Adjusting biaxial strain in the (010) plane to reach a chosen in-plane stress in ZrTi3Si2Ge2 (Pm)

Goal: an in-plane stress of 1.940 GPa (tolerance 0.400 GPa) for ZrTi3Si2Ge2 (Pm), by adjusting the biaxial strain in the (010) plane. Method: r2SCAN in VASP. In this setup, runs are possible only at -1.6, -0.8, +0.8 and +1.6 %.

I began with a run at -0.8 %, which gave -2.277 GPa. So far the result is too low. It is known that more stretching needs more tensile stress. On that basis I continued with +1.6 %, which gave 4.048 GPa. From a straight line through the last two runs I expected the target near +0.80 %. The run at +0.8 %, the nearest setting, gave 2.098 GPa. The result lies within the tolerance of the target, so no further runs are needed.